### Finding the biaxial strain in the (0001) plane that gives NbN (NiAs type) a chosen strain normal to the plane

The question is at which biaxial strain in the (0001) plane the strain normal to the plane of NbN (NiAs type) reaches -0.54 %, within 0.10 %. Calculations with PBE in CP2K answer it. The available runs are limited to -2, -1, +1 and +2 %.

The first setting is -2 %. It gives 1.03 %. The result so far is too high. Since a crystal that is stretched in a plane usually gets thinner across it, the next setting is -1 %. It gives 0.51 %.

By a linear estimate from the last two runs, the target lies at about +1.0 %. The next run is at +1 %, the closest setting. It gives -0.50 %. This meets the target of -0.54 % within the tolerance. The search is complete.